### Finding the biaxial strain in the (001) plane that gives PtO2 (Pnnm) a chosen volume per atom

Using VASP with PBE, we search for the biaxial strain in the (001) plane at which PtO2 (Pnnm) reaches a volume per atom of 11.40 Å³, within 0.04 Å³. Calculations are available only at the following settings: -2.4, -1.2, 0, +1.2 and +2.4 %.

A first run at 0 % yields 11.07 Å³. The value so far is too low. Since stretching a crystal usually gives it more volume, the next setting should lie on the side this indicates, so we try +1.2 %. It gives 11.25 Å³. A linear estimate from the last two runs puts the target at about +2.2 %. The nearest setting we can use is +2.4 %, and it gives 11.43 Å³. This is within the tolerance of the target, so the search ends here.